I look for the biaxial strain in the (11-20) plane at which the strain normal to the plane of AlGaIn2O6 (P-6m2) comes to −1.804 %, within 0.200 %, using PBEsol in ABINIT. Runs were possible only at -2, -1, +1 and +2 %, so the answer is limited to these settings.

My first run is at −2 % and yields 2.164 %.

The last result was too high. Since a crystal that is stretched in a plane usually gets thinner across it, the target lies toward −1 %, and that run gave 1.039 %.

The direction was right, the step too small. At +1 %, further on, I get −0.955 %.

Drawing a straight line through the last two results, I expect the target at about +1.9 %. At +2 %, the nearest setting, I get −1.833 %.

This falls within the tolerance, so I ended the search.